# Finding the strain along [001] under uniaxial stress that gives Li3PSe2S2 (Fmm2) the wanted band gap

For Li3PSe2S2 (Fmm2), I look for the strain along [001] under uniaxial stress that brings the band gap to 1.74 eV, with a tolerance of 0.01 eV. Each run is a PBE calculation in the unnamed code. I can only run the calculation at the following settings: -4.5, -3, -1.5 and 0 %.

The first run, at -4.5 %, gives 1.62 eV.

The first run sat at one end of the available settings and fell short. That leaves me settings on one side only. The next is -1.5 %, and it gives 1.74 eV.

This result lies within the tolerance of the target value, so no further run is needed.